The question here is which of 14 crystals of space group P4/mmm that contain nitrogen reaches a Fermi velocity of 10.3 ×10⁵ m/s, give or take 0.2 ×10⁵ m/s. We calculated the Fermi velocity one candidate at a time, using LDA in GPAW. Earlier calculations give us the mean nearest-neighbour distance of each candidate, listed in the following table.

| candidate | mean nearest-neighbour distance (Å) |
|---|---|
| ZrTaCN | 2.225 |
| TiMoCN | 2.115 |
| ZrTiCN | 2.198 |
| TaVN2 | 2.104 |
| TiVCN | 2.054 |
| ZrHfN2 | 2.243 |
| HfTaN2 | 2.199 |
| TaMoCN | 2.142 |
| TiTaN2 | 2.130 |
| ZrNbN2 | 2.211 |
| HfTiN2 | 2.172 |
| HfMoN2 | 2.179 |
| TaNbN2 | 2.167 |
| HfTiCN | 2.186 |

Among crystals of space group P4/mmm that contain nitrogen, earlier results show that a higher Fermi velocity is mostly found where the mean nearest-neighbour distance is larger. This guided our choice. The first candidate is TiVCN, and its Fermi velocity comes out as 5.0 ×10⁵ m/s. That falls short of the target. Moving to a larger mean nearest-neighbour distance, we tried HfTaN2 at 2.199 Å, which gives 10.3 ×10⁵ m/s. So this is the crystal we were looking for.